The question is at what biaxial strain in the (110) plane the band gap of BAsO4 (I-4) reaches 4.991 eV, to within 0.006 eV. It is answered by calculations with r2SCAN in VASP 6.6.1. These runs used structures relaxed previously with PBEsol. Runs can only be done at 0, +1, +2 and +3 %. Nothing in between is available.

First run at 0 %: 5.101 eV. As the opening run used the end-most setting and the result was too high, the search can only go one way from here. +1 % gave 5.075 eV.

The change was in the right direction but too small, so +2 %, further along, is tried next. It gives 5.042 eV. Drawing a straight line through the last two points puts the target near +3.5 %. We run the nearest available setting, +3 %, and get 4.991 eV. This meets the target of 4.991 eV to within the tolerance, and the search ends.